Finding the biaxial strain in the plane normal to [001] that gives a target band gap for BaAg2GeS4 (I-42m)

Question: at what biaxial strain in the plane normal to [001] does the band gap of BaAg2GeS4 (I-42m) reach 0.35 eV, within 0.01 eV? I answered this with PBE calculations in the unnamed plane-wave code. There are no runs outside 0, +0.75, +1.5, +2.25 and +3 %, so intermediate settings cannot be checked.

First run, at 0 %: 0.55 eV.

Too high at the extreme setting means the remaining settings are all on one side. The next run uses +0.75 % and returns 0.48 eV.

A straight-line estimate through the last two runs gives about +2.14 %. Running the nearest setting, +2.25 %, yields 0.35 eV.

That is within the tolerance of the target, so the search stops here after three runs.